At which biaxial strain in the (0001) plane does the in-plane stress of BN (P6_3/mmc) come to 12.98 GPa, within 3.00 GPa? This is answered by r2SCAN+rVV10 calculations carried out in VASP. Runs are restricted to -2.4, -1.2, +1.2 and +2.4 %, and no other settings can be used.

At +2.4 %, a value of 24.35 GPa is obtained. It is known that more stretching needs more tensile stress. With the current value too high, +1.2 % was therefore chosen next, and 12.88 GPa was obtained. Since the target is reached within the tolerance, the search is complete. An exact 12.98 GPa would correspond to about +1.21 %, as interpolated between the runs.